### Finding the biaxial strain in the (0001) plane that gives Si4Ge (R3m) a target minimum direct gap

The target is a minimum direct gap of 1.237 eV (within 0.030 eV) for Si4Ge (R3m). Calculations with r2SCAN in VASP locate the required biaxial strain in the (0001) plane. Crystal structures were relaxed beforehand with PBEsol. Within this study, simulations are restricted to -1.5, -0.75, 0, +0.75 and +1.5 %.

A first calculation at 0 % returns 1.619 eV.
Above target after one run, the search continues at +1.5 %, with a result of 1.235 eV.
The result agrees with the target of 1.237 eV within the tolerance, and the search is complete.
By interpolation, a value of exactly 1.237 eV lies at about +1.492 %.